# Density of states near the Fermi level of NaPb (P4/mmm) as a function of thickness of a film with (110) faces

At which thickness of a film with (110) faces does the density of states near the Fermi level of NaPb (P4/mmm) reach 0.672 states/eV per atom, within 0.020 states/eV per atom? PBEsol calculations in VASP answer this. The entries for this crystal cover 4.8, 7.1, 9.5 and 11.9 Å and no other settings.

At 11.9 Å, the starting point, the result is 0.421 states/eV per atom. A value below the target at the end of the range leaves only one direction open. The run with 7.1 Å comes next and gives 0.673 states/eV per atom. The result meets the target of 0.672 states/eV per atom within the tolerance. The search is complete.